To identify which of 10 crystals that contain scandium has a Debye temperature of 1113.21 K within 20.00 K, we compute the Debye temperature of individual candidates sequentially with r2SCAN in VASP 6.6.1.

For each candidate, the mean nearest-neighbour distance has been determined in earlier calculations. These values are collected below.

```
candidate          mean nearest-neighbour distance (Å)
Sc2AlGaN4 (P2/m)                                2.1311
YSc2N3 (I4/mmm)                                 2.2299
YSc2InN4 (P2/m)                                 2.2927
Mg2ScCuS4 (I-42m)                               2.3806
Sc2AlN3 (Immm)                                  2.1309
ScB2 (P6/mmm)                                   2.0558
ScIn5N6 (P31m)                                  2.1391
Sc2InN3 (P-3m1)                                 2.2657
Sc3InN4 (P4/mmm)                                2.2447
Sc3SnC (Pm-3m)                                  2.4529
```

Earlier results for crystals that contain scandium show that those with a larger mean nearest-neighbour distance mostly have a lower Debye temperature. This tendency guides the choice of candidates. The initial candidate, YSc2N3, returns a Debye temperature of 775.44 K. The value lies below the target. The next candidate, ScB2, has a smaller mean nearest-neighbour distance of 2.0558 Å and gives 1123.52 K. The calculated value for ScB2, 1123.52 K, fulfils the target of 1113.21 K, ending the search after two runs.